The task is to find which of 12 crystals of three elements has an estimated Vickers hardness of 4.47 GPa, give or take 0.10 GPa. Each candidate is calculated in turn with PBE, using the unnamed plane-wave code.

For each of the candidates, the bulk modulus is known from previous calculations:

```
candidate,bulk modulus (GPa)
Al2AsP (P-4m2),75
Al3SbAs2 (Pm),60
Ga6P5N (P31m),86
GaAlN2 (P-4m2),183
SiGe4Sn3 (P-43m),51
GaAlSb2 (P-4m2),47
GaAlP2 (P-4m2),80
In6AsP5 (C222),58
In4PN3 (P-43m),98
GaIn4P5 (I-4m2),62
GaAlAs2 (Pmn2_1),64
GaAlAs2 (P-4m2),64
```

The choice of candidates is guided by what earlier results show for crystals of three elements: a higher bulk modulus usually comes with a higher estimated Vickers hardness. The calculation for Ga6P5N, the first candidate, gives 8.30 GPa. To bring the value down toward the target, we take SiGe4Sn3, with a lower bulk modulus of 51 GPa. Its result is 5.01 GPa. The last result lies above the target, which calls for a lower bulk modulus. The candidate GaAlSb2, at 47 GPa, yields 4.41 GPa. The value now falls within the accepted range around the target, so this is the crystal the search was after.